### The number of layers required for a chosen band gap in WTe2 (R3m)

We wish to determine the number of layers for which WTe2 (R3m) has a band gap of 0.940 eV, allowing a tolerance of 0.009 eV. Each trial is a calculation with PBE, carried out in VASP 6.6.1. The geometries were not optimized anew: they had been relaxed beforehand with rVV10. Runs may be carried out at 1, 2, 3 and 4 layers, and at no other settings.

A first calculation at 1 layer gives a value of 1.012 eV.

The first run was made at the extreme setting, and the value obtained is too high. Only settings on one side remain, so 2 layers is taken next. It gives 0.945 eV.

The result therefore meets the target within the tolerance. In total, two runs were needed.